Calculations with PET-MAD-S 1.6+D3(BJ) in UPET were made one candidate at a time to find which of 14 crystals of space group Cm had a maximum zone-centre phonon frequency without LO shift of 371.4 cm⁻¹, with a tolerance of 20.0 cm⁻¹. Values of the bulk modulus, known for each candidate from earlier work, are given in the table below.

```
candidate     bulk modulus (GPa)
W4TeS7                     53.46
BiSb3Te4S2                 31.89
Al3GaIn2N6                185.88
Ga6TeSe3S2                 30.80
AlGa3P2N2                 121.07
InBiSb4Te9                 29.78
Ga3In3Sb2As4               56.05
AlGaSe3                    59.22
In3SbAsP                   55.50
Al3SbAsP                   66.04
WMoTe2S2                   51.54
As4P3Br3                   19.88
Bi4Te3S3                   34.24
SnPI                       25.95
```

Earlier results for crystals of space group Cm had shown that those with a higher bulk modulus mostly had a higher maximum zone-centre phonon frequency without LO shift, and this guided the choice. A first calculation, for BiSb3Te4S2, gave a maximum zone-centre phonon frequency without LO shift of 230.9 cm⁻¹. The result fell short of the target, and a candidate with a higher bulk modulus was chosen, Al3SbAsP at 66.04 GPa. This gave 414.2 cm⁻¹. By a linear estimate through the last two results, the target lay at a bulk modulus of about 58.07 GPa. Of those not yet calculated, AlGaSe3, at 59.22 GPa, came closest. It gave 408.2 cm⁻¹. This was too high, so a crystal with a lower bulk modulus was taken next: WMoTe2S2, whose bulk modulus was 51.54 GPa. It gave 390.2 cm⁻¹. This crystal matched the target, and the search was complete after four runs.